Out of 10 crystals that contain selenium, we look for a crystal whose band gap comes to 6.9 eV, allowing 0.1 eV. Its band gap is computed candidate by candidate with Hartree-Fock in VASP. The structures used here were not relaxed with the same method but had been relaxed beforehand with HSE06+D3.

Each candidate's mean atomic mass, known beforehand, appears in the table that follows.

| candidate | structure | mean atomic mass (u) |
|---|---|---|
| InSe | P-6m2 | 96.90 |
| Bi2Se2S | R-3m | 121.59 |
| Sb2TeSe2 | R3m | 105.81 |
| Bi4TeSe3S2 | Cm | 126.46 |
| HfSe2 | R-3m | 112.14 |
| SeC | Pnma | 45.49 |
| WMoSe4 | Pm | 99.28 |
| Bi4Te3SeS2 | Cm | 136.18 |
| WMoSe4 | Amm2 | 99.28 |
| Bi2TeSeS | C2/m | 131.32 |

For crystals that contain selenium, earlier results suggest that the mean atomic mass and the band gap tend to move in opposite directions: a higher mean atomic mass mostly comes with a smaller band gap. This guides the choice of candidates. The first candidate is Bi2TeSeS, and its band gap comes out as 5.4 eV. Because the last value is too low, the next candidate should have a lower mean atomic mass. HfSe2, at 112.14 u, is chosen and yields 6.7 eV. A straight line through the last two results puts the target at a mean atomic mass of about 109.19 u. Of the candidates left, Sb2TeSe2 comes nearest, at 105.81 u, and it gives 4.6 eV. With Sb2TeSe2, the value moved away from the target rather than toward it. This shows that the mean atomic mass is not the only factor, and the search goes on. Since the value lies below the target, we turn to a crystal with a lower mean atomic mass, namely InSe with 96.90 u, and obtain 6.9 eV. Because this result meets the target of 6.9 eV within the tolerance, this crystal is the one the search was after.